# Controlling the volume per atom of Zr2Ni (I4/mcm) through the pressure

Which pressure brings the volume per atom of Zr2Ni (I4/mcm) to 17.8 Å³, within 0.1 Å³, was established by successive EAM calculations with LAMMPS. Only the settings 0, 2, 4 and 6 GPa can be examined, as the runs are restricted to these values.

At 2 GPa, the initial run yields 17.5 Å³. It is known that pressure lowers the volume per atom. As the result so far was too low, the search continued with 0 GPa, yielding 17.8 Å³. That result falls within the tolerance, which brought the search to an end.